The aim was a volume per atom of 20.4 Å³ for Si11Ge3 (Imm2), within 0.1 Å³, by varying the pressure. Calculations used PBE in CP2K. Only 0, 1.5, 3 and 6 GPa are available as settings for the runs.

We started at 0 GPa. This gives 21.1 Å³.

The current result is too high. Because pressure lowers the volume per atom, the search moved to 3 GPa, which gave 20.4 Å³. The search ends at 3 GPa, which gives 20.4 Å³. This took two runs.